Matching a required band gap within a set of crystals of space group I-4

The task: among 12 crystals of space group I-4, find one with a band gap of 1.188 eV, give or take 0.200 eV. Each candidate is calculated separately with TPSS, using VASP.

Here is the mean nearest-neighbour distance of each candidate, taken from earlier calculations.

| candidate | mean nearest-neighbour distance (Å) |
|---|---|
| InPS4 | 2.1346 |
| BiAsO4 | 1.8068 |
| AlAsO4 | 1.7124 |
| ZnSO4 | 1.5676 |
| Al5SbP4 | 2.4070 |
| BeCdSnPbAs4 | 2.4331 |
| ScPS4 | 2.1346 |
| Al5BiP4 | 2.4133 |
| BeSO4 | 1.5057 |
| Al5AsP4 | 2.3860 |
| AlPS4 | 2.0994 |
| MgSO4 | 1.5577 |

For crystals of space group I-4, earlier results show the mean nearest-neighbour distance and the band gap mostly moving in opposite directions, so a larger mean nearest-neighbour distance suggests a smaller band gap. That guides our choice.

As a first try we take AlPS4. The calculated band gap is 2.611 eV.

That's above the target. Next is Al5AsP4, whose mean nearest-neighbour distance is larger at 2.3860 Å, and it gives 1.630 eV.

Too high a result points to a larger mean nearest-neighbour distance, and BeCdSnPbAs4, at 2.4331 Å, is calculated next, yielding 0.000 eV.

Since the result is too low, Al5SbP4 comes next. Its mean nearest-neighbour distance of 2.4070 Å is smaller. The calculation gives 1.477 eV.

Since the result exceeds the target, the next candidate has a larger mean nearest-neighbour distance. This is Al5BiP4 (2.4133 Å), which gives 1.326 eV.

The result is close enough, so the search can stop here with this crystal.